This entry tracks the search for the pressure that brings the density of In3CuAg2Au9 (P3m1) to 13.39 g/cm³, within 0.05 g/cm³, using MACE-MPA-0 calculations in MACE. The available runs cover 0, 2, 4, 6 and 8 GPa, and nothing in between or beyond.

We start at 2 GPa, which gives 12.92 g/cm³. So far the result is too low. We know that pressure raises the density, so the search moves to 4 GPa. That run gives 13.18 g/cm³. The last two points, joined by a straight line, hit the target at about 5.6 GPa. At 6 GPa, the nearest setting on offer, the result is 13.42 g/cm³. That result is within the tolerance, which ends the search.